Which of 12 crystals that contain arsenic had a bulk modulus of 159.8 GPa, within 4.0 GPa? To find out, we calculated the bulk modulus of one candidate at a time, using GFN1-xTB in tblite.

For each candidate, the mean nearest-neighbour distance was available from earlier calculations, and we gathered these values into the table below.

| candidate | structure | mean nearest-neighbour distance (Å) |
|---|---|---|
| B6AsN5 | Cm | 1.61 |
| B5As2P3 | C2 | 1.99 |
| Al5AsP4 | I-4 | 2.40 |
| AlGa7Sb2As6 | Pm | 2.49 |
| AlGa4As3P2 | Cm | 2.43 |
| AlGa4InAs2P4 | Cm | 2.42 |
| Ga3In3AsP5 | Cm | 2.45 |
| Al5Ga2InAs6P2 | Pm | 2.40 |
| In7As2P5 | Imm2 | 2.59 |
| Al5AsP4 | Imm2 | 2.39 |
| BAs | zinc blende | 2.04 |
| In5As2P3 | R3m | 2.59 |

Our choice was guided by earlier results for crystals that contain arsenic. In those, a larger mean nearest-neighbour distance had mostly come with a lower bulk modulus.

The first candidate was Al5AsP4 (Imm2), and its bulk modulus came out as 69.3 GPa. The last value was too low, so we looked for a smaller mean nearest-neighbour distance. With 2.04 Å, BAs fit, and it gave 157.9 GPa. This crystal met the target of 159.8 GPa within the tolerance, so we stopped.